Using PBEsol in GPAW, we calculated the minimum direct gap for one candidate at a time in order to find which of 12 crystals that contain caesium reaches 2.10 eV within 0.06 eV. Prior calculations have established the formation energy of all the candidates, and we summarise them as follows.

| candidate | formation energy (eV/atom) |
|---|---|
| Cs6ZnSnS6 (Cm) | -1.0842 |
| Cs2HgCl4 (P2_1) | -1.5056 |
| Cs2CdPbCl6 (P4/mmm) | -1.5401 |
| Cs2AlInH6 (Fm-3m) | -0.1340 |
| Cs2PtH6 (Fm-3m) | -0.4415 |
| Cs3TlCl6 (Fm-3m) | -1.5465 |
| Cs2O (R-3m) | -1.0628 |
| CsInO2 (P6_3/mmc) | -1.5043 |
| CsGeI2Cl (Pmmm) | -1.1150 |
| CsSnI3 (Pnma) | -1.1532 |
| CsSnI2Cl (Pmmm) | -1.2219 |
| CsYO2 (P6_3/mmc) | -2.7414 |

Among crystals that contain caesium, earlier results show that a higher formation energy generally goes with a smaller minimum direct gap. This trend guided the choice of candidates.

1. The search started with Cs2CdPbCl6, yielding 2.25 eV.
2. Since the value was too high, CsInO2 was calculated next, its formation energy of -1.5043 eV/atom being higher. The result was 2.13 eV.

As the value lies within the tolerance, this is the crystal sought, found after two runs.